We searched for the biaxial strain in the (001) plane that gave Ta3Nb2N5 (Amm2) a strain normal to the plane of 0.338 %, within 0.060 %. The calculations used PET-OMAD-S in UPET 0.3.1. We could run the calculations at -1, -0.5, +0.5 and +1 % and at no other settings.

The first run was at +0.5 %. It gave −0.288 %.

A crystal that is stretched in a plane usually gets thinner across it. The value so far was too low, so this fixed the side to search. We ran −1 % and obtained 0.660 %.

A straight line through the last two runs reached the target at about −0.49 %. The nearest available setting was −0.5 %. It gave 0.333 %.

This was within the tolerance. The search stopped.